Out of 9 films that contain germanium, we want the one with a minimum direct gap of 1.057 eV, within 0.100 eV. Candidates are calculated in turn with PBEsol, using the unnamed plane-wave code.

Earlier calculations give the mean nearest-neighbour distance of each candidate. The table below lists them.

| candidate | crystal structure | film | mean nearest-neighbour distance (Å) |
|---|---|---|---|
| In2GeTe(110) | I-42d | 6.8 Å | 2.702 |
| ThGeO4(001) | I4_1/a | 11.5 Å | 1.868 |
| HfGeO4(001) | I4_1/a | 10.5 Å | 1.834 |
| Ge7C(010) | Cm | 3.8 Å | 2.160 |
| MgGeO3(10-11) | R-3 | 12.3 Å | 1.870 |
| TiNiGe(110) | half-Heusler | 11.9 Å | 2.376 |
| HgGeS(11-20) | – | 9 Å, Ge at the surface | 2.485 |
| SiGeO4(010) | Cmmm | 12.3 Å | 1.796 |
| TiGeO4(010) | Cmmm | 16.1 Å | 1.878 |

Earlier results for films that contain germanium show that those with a larger mean nearest-neighbour distance mostly have a smaller minimum direct gap. We use this to choose the next candidate.

We start with Ge7C(010): 0.766 eV. The result falls short, so we pick TiGeO4(010), whose mean nearest-neighbour distance is smaller at 1.878 Å. We get 1.080 eV. The search stops with this crystal, since it is the one we were looking for.